Shear strain between [001] and [110] as a route to a target minimum direct gap in KTaO3 (cubic perovskite)

Which shear strain between [001] and [110] gives KTaO3 (cubic perovskite) a minimum direct gap of 2.64 eV, within 0.01 eV, is determined here by calculations with PBEsol in VASP. Runs could be performed at 0, +1.8, +3.6 and +5.4 % and at no other settings.

A first calculation at +5.4 % gives 2.48 eV. With the first run placed at the extreme end of the range and its result too low, the search could only move in one direction. +3.6 % was therefore tried next, giving 2.56 eV. The last two runs, joined by a straight line, point to about +1.8 %. The closest available setting, +1.8 %, gives 2.64 eV. Since this is within the tolerance of the target value, the search was complete after three runs.